Target lattice parameter a among crystals with the wurtzite structure

Goal: a lattice parameter a of 3.21 Å, within 0.05 Å, among 11 crystals with the wurtzite structure. One candidate per run, calculated with AM05 in VASP.

The mean atomic mass of each candidate is already known:

| candidate | mean atomic mass (u) |
|---|---|
| InAs | 95 |
| CdO | 64 |
| ZnTe | 96 |
| MnN | 34 |
| ZnS | 49 |
| GaSb | 96 |
| GeSn | 96 |
| CdSe | 96 |
| GaP | 50 |
| HgTe | 164 |
| ZnSe | 72 |

For crystals with the wurtzite structure, the lattice parameter a is mostly larger where the mean atomic mass is higher, according to earlier results. The next candidate is chosen on this basis.

Run 1: GaP, giving 3.83 Å. Next, with a lower mean atomic mass: MnN (34 u), giving 2.92 Å. The linear estimate from the last two results is a mean atomic mass of about 39 u. The closest candidate left is ZnS, at 49 u, which gives 3.79 Å. The search ended without a match. Based on the results so far and the search rule, the wanted crystal should have a mean atomic mass between 34 u and 49 u, but no untried candidate falls in that range. The closest result was that of MnN, at 2.92 Å.